## A search of crystals of four elements for a given volume per atom

Among 12 crystals of four elements, one is to be found whose volume per atom equals 16.3 Å³ within a tolerance of 1.0 Å³. The candidates are calculated one after another, with PBE in VASP 6.6.1. The mean atomic mass of each candidate is already known and is listed below.

| candidate | mean atomic mass (u) |
|---|---|
| ZrHfPtP (P2_1/m) | 123.94 |
| MnFe2CoPt8 (Pmm2) | 148.85 |
| TmMn6GaGe5 (P6mm) | 71.65 |
| KNa2SbI6 (P4/m) | 96.82 |
| PdPtSiGe (Pmc2_1) | 100.55 |
| Ni2PdSi4Ge (Pm) | 51.10 |
| VCo3Si3Ge (R3) | 48.08 |
| Cr8Fe3Si2Ge3 (Pm-3m) | 53.60 |
| Cs2InBiBr6 (Fm-3m) | 106.90 |
| Ni3Si3Pb2P6 (I-43m) | 61.47 |
| DyY2MnC7 (Cmcm) | 43.58 |
| V2CuAuS4 (P-6m2) | 61.33 |

Among crystals of four elements, a higher mean atomic mass has mostly been found to go with a larger volume per atom. The choice of candidates is guided accordingly.

A first calculation is made for ZrHfPtP, giving 18.2 Å³. The value lies above the target. A candidate with a lower mean atomic mass is therefore needed, and Cs2InBiBr6, with 106.90 u, is calculated, giving 42.9 Å³. The rule of thumb is not followed by Cs2InBiBr6, whose result lies further from the target. Factors other than the mean atomic mass must therefore play a part, and the search is continued. As the result is too high, DyY2MnC7 is taken next, its mean atomic mass of 43.58 u being lower. The calculation gives 12.0 Å³. The linear estimate from the last two results is a mean atomic mass of about 52.39 u. Since Cr8Fe3Si2Ge3, at 53.60 u, is the closest candidate remaining, it is calculated next, giving 12.4 Å³. A value below the target calls for a crystal with a higher mean atomic mass. The choice falls on Ni3Si3Pb2P6 (61.47 u), which yields 17.6 Å³. A straight line through the last two results puts the target at a mean atomic mass of about 59.50 u. Of the remaining candidates, V2CuAuS4 comes nearest (61.33 u), and it gives 16.7 Å³. Since the target of 16.3 Å³ is met within the tolerance, this crystal is taken as the answer.